# Searching among crystals of three elements for a given bulk modulus

The search looks among 11 crystals of three elements for one with a bulk modulus of 131.99 GPa, to within 7.00 GPa. Candidates are calculated one after the other with SevenNet-l3i5 in SevenNet.

The table below lists the volume per atom of every candidate, taken from earlier calculations.

<table>
<tr><th>candidate</th><th>structure</th><th>volume per atom (Å³)</th></tr>
<tr><td>TiMoN2</td><td>P6_3/mmc</td><td>10.1</td></tr>
<tr><td>La2ScS3</td><td>Immm</td><td>22.7</td></tr>
<tr><td>TaCoSi</td><td>half-Heusler</td><td>15.1</td></tr>
<tr><td>Cu3Si4O12</td><td>Im-3</td><td>8.5</td></tr>
<tr><td>Cr3NiBi4</td><td>P-3m1</td><td>23.0</td></tr>
<tr><td>GeSnS2</td><td>P4/mmm</td><td>22.7</td></tr>
<tr><td>TiAl6W</td><td>P4/mmm</td><td>15.3</td></tr>
<tr><td>Co3PdPt2</td><td>P4/mmm</td><td>13.5</td></tr>
<tr><td>CoRu2Sn</td><td>P4_2/mmc</td><td>14.8</td></tr>
<tr><td>TaNb5Fe7</td><td>R3m</td><td>14.2</td></tr>
<tr><td>NbGaO4</td><td>P2_1/c</td><td>10.3</td></tr>
</table>

For crystals of three elements, earlier results suggest that the bulk modulus is mostly lower where the volume per atom is larger. The choice of candidates follows this trend. The calculation for CoRu2Sn, the first candidate, gives 213.80 GPa. Too high, so La2ScS3 is tried next, with a larger volume per atom of 22.7 Å³. Its result is 89.56 GPa. Too low, so TiAl6W is tried next, with a smaller volume per atom of 15.3 Å³. Its result is 129.46 GPa. This crystal is the one that was looked for, so the search ends after three runs.